The aim is a volume per atom of 17.882 Å³ (tolerance 0.090 Å³) for Fe6TeSe5 (R32), to be reached by varying the pressure. Calculations use r2SCAN in VASP. The accessible settings are restricted to 0, 2, 4 and 8 GPa.

The search begins at 0 GPa, with a result of 18.407 Å³. 4 GPa is chosen next because the value is too high and pressure lowers the volume per atom. This run gives 17.376 Å³. Drawing a straight line through the last two results points to about 2.0 GPa. The run at 2 GPa, closest to this, gives 17.837 Å³. The search is complete after three runs, since this value matches the target within the tolerance.